**Which biaxial strain in the (110) plane gives InCoCuAu (F-43m) the wanted density**

I want to know at which biaxial strain in the (110) plane the density of InCoCuAu (F-43m) reaches 13.118 g/cm³, within 0.030 g/cm³. I answer this with LDA calculations in Quantum ESPRESSO. The available runs cover -3.6, -2.4, -1.2 and 0 % and nothing in between.

The run at 0 % comes out at 12.925 g/cm³. At this point the value was too low, and it is known that stretching a crystal usually lowers its density. Following that, I tried -1.2 %, which gave 13.099 g/cm³. This lies close enough to the target of 13.118 g/cm³, and I stopped after two runs.